The question is at which pressure the lattice parameter a of LaC2 (I4/mmm) comes to 3.93 Å, within 0.01 Å. It is settled by PBE calculations run in GPAW 26.7.0. Runs are possible only at 0, 4, 8 and 12 GPa.

Starting at 8 GPa: 3.83 Å.

Current result too low, and pressure usually shortens the lattice parameters, so the search moves to 4 GPa. Result: 3.88 Å.

Following a straight line through the last two runs, about 0.0 GPa should hit the target. At 0 GPa, the nearest setting available, the result is 3.95 Å.

No available setting gives 3.93 Å within the tolerance. Between the neighbours 0 GPa and 4 GPa it would be reached at about 1.1 GPa, judging by a straight line through their results. Closest run: 0 GPa, 3.95 Å.